The aim was to find the strain along [110] under uniaxial stress at which SiO2 (I-42d) attained a minimum direct gap of 7.59 eV within 0.01 eV. Calculations were performed with HSE06 in VASP 6.6.1. Only the settings 0, +1, +2 and +3 % were available for the calculations.

The first run, at +3 %, gave 7.45 eV. With the first result too low at an end of the available range, all remaining candidates lay on a single side. +1 % was tried next and gave 7.54 eV.

A straight line through the last two runs reached the target at about -0.1 %. The nearest available setting, 0 %, gave 7.59 eV. With this value within the tolerance, the search ended.